Target: a density of 12.76 g/cm³ for Ni2PdPt (C2/m), within 0.01 g/cm³. Calculations with SevenNet-l3i5 in SevenNet search over strain along [100] under uniaxial stress. Available settings for runs: -2, -1, 0, +1 and +2 %, and none in between.

The search starts at 0 % and gets 12.86 g/cm³. So far the result is too high, and stretching a crystal usually lowers its density. The search therefore moves to +2 %: 12.76 g/cm³. The result lies within tolerance, and the search is complete after two runs.